We searched 16 crystals of space group Pnma that contain sulfur for a volume per atom of 19.65 Å³ within 0.50 Å³, running PET-OMat-S in UPET 0.3.1 on one candidate at a time.

The table gives the mean atomic mass of each candidate, known in advance.

| candidate | mean atomic mass (u) |
|---|---|
| NiS2 | 41 |
| PbAs2S4 | 69 |
| ZrPbS3 | 79 |
| Ba2ZnS3 | 73 |
| FeSb2S4 | 61 |
| SnS | 75 |
| CuAsS | 57 |
| ZnAsS | 57 |
| Na2S | 26 |
| Lu2S3 | 89 |
| Li2S | 15 |
| InS | 73 |
| ZnSbS | 73 |
| AgBiS | 116 |
| VS | 42 |
| CuBiS2 | 84 |

In earlier results for crystals of space group Pnma that contain sulfur, the volume per atom was mostly larger when the mean atomic mass was higher. The candidates were chosen with this in mind.

The search began with PbAs2S4, at 23.84 Å³. To bring the value down, we picked VS, with a lower mean atomic mass of 42 u, and obtained 13.58 Å³. Since the result was too low, we chose FeSb2S4, with a higher mean atomic mass of 61 u. It gave 20.41 Å³. Since the result was too high, we chose CuAsS, with a lower mean atomic mass of 57 u. It gave 19.72 Å³. CuAsS met the target with 19.72 Å³, after four runs.